We look for the share of Si replaced by Bi that brings the density of states near the Fermi level of NiSi (P2_13) to 0.457 states/eV per atom, allowing a deviation of 0.005 states/eV per atom. The runs are PBEsol calculations carried out in VASP. Here the available settings are 0, 6.25, 12.5 and 25 %, and results exist for no others.

The search opens with a run at 6.25 %, which gives 0.355 states/eV per atom. The value is below the target, but one run alone does not show the direction, so we try 12.5 % next and obtain 0.414 states/eV per atom. This moved towards the target but fell short, so we go further, to 25 %, and obtain 0.458 states/eV per atom. This meets the target of 0.457 states/eV per atom within the tolerance, which ends the search. Interpolating between the runs, we estimate that a value of exactly 0.457 states/eV per atom would lie at about 24.72 %.